Finding the pressure that gives ZnGa2SiO6 (P-6m2) the lattice parameter c I want

The aim is to locate the pressure for which the lattice parameter c of ZnGa2SiO6 (P-6m2) comes to 12.0820 Å within 0.0300 Å, using rev-vdW-DF2 in VASP. Runs are only possible at 0, 2, 4 and 8 GPa, so the answer has to come from one of those settings.

Starting at 0 GPa, the calculation yields 12.4223 Å. At this point the result is too high. We know that pressure usually shortens the lattice parameters, so the search moves to 2 GPa, and that run gives 12.2110 Å. A linear estimate from the last two results points to roughly 3.2 GPa. Running at 4 GPa, the nearest setting to that, gives 12.0638 Å. This is close enough to the target of 12.0820 Å, and the search ends after three runs.

Putting the runs together in the order they were made gives the following table.

| pressure (GPa) | c (Å) |
|---|---|
| 0 | 12.4223 |
| 2 | 12.2110 |
| 4 | 12.0638 |